**Adjusting pressure to reach a target band gap in K2Se (antifluorite)**

At which pressure does K2Se (antifluorite) have a band gap of 2.11 eV, to within 0.01 eV? Calculations with PBEsol in Quantum ESPRESSO are used to answer this. Runs are possible only at the following settings: 0, 1, 2 and 3 GPa.

Starting at 1 GPa, the calculation gives 2.22 eV. The result lies above the target. To find out which way to move, a second run is made at 2 GPa, giving 2.31 eV.

The linear estimate through the last two points is about -0.2 GPa. At 0 GPa, the nearest setting available, the result is 2.12 eV. This lies within the tolerance, so the search ends here.